I look among 8 crystals of space group P6_3/mmc that contain oxygen for one with a shear modulus of 32 GPa within 3 GPa, calculating each candidate in turn with PET-OMAD-S in UPET. From earlier calculations, I already have the volume per atom for every candidate:

```
candidate,volume per atom (Å³)
ScAgO2,13.5
LiNbO2,9.4
GaInO3,11.6
BaO,24.4
InAuO2,14.6
GaCuO2,10.9
NaNbO2,10.9
GaAgO2,11.9
```

In earlier results for crystals of space group P6_3/mmc that contain oxygen, the shear modulus mostly falls as the volume per atom rises, so a larger volume per atom points to a lower shear modulus. I picked candidates on that basis.

Starting with GaInO3, I obtain a shear modulus of 76 GPa. Too high, so next comes InAuO2 with a larger volume per atom of 14.6 Å³, giving 39 GPa. The result is too high. I move to a larger volume per atom and try BaO (24.4 Å³), which gives 16 GPa. The search ends here with no match. Judging by what I have computed and by the rule I followed, the volume per atom should lie between 14.6 Å³ and 24.4 Å³. Among the candidates I have not yet tried, none lies there. Of all the crystals I did compute, InAuO2 came closest, with 39 GPa.